This page records a search for the pressure that brings the density of ZrSnSeS3 (P3m1) to 5.02 g/cm³ (tolerance 0.03 g/cm³), using PBE+D3(BJ) as implemented in VASP 6.6.1. Only the following settings can be computed: 0, 1.5, 3, 4.5 and 6 GPa.

The first run, at 4.5 GPa, gives 5.10 g/cm³.
The result up to this point is too high. Given that pressure raises the density, the setting 3 GPa is taken next, and it gives 4.97 g/cm³.
The search ends without a setting that satisfies the tolerance. The target, 5.02 g/cm³, falls between the results for the adjacent settings 3 GPa and 4.5 GPa. Of these, 3 GPa comes closest, giving 4.97 g/cm³. Interpolating linearly, the target would be reached at approximately 3.6 GPa.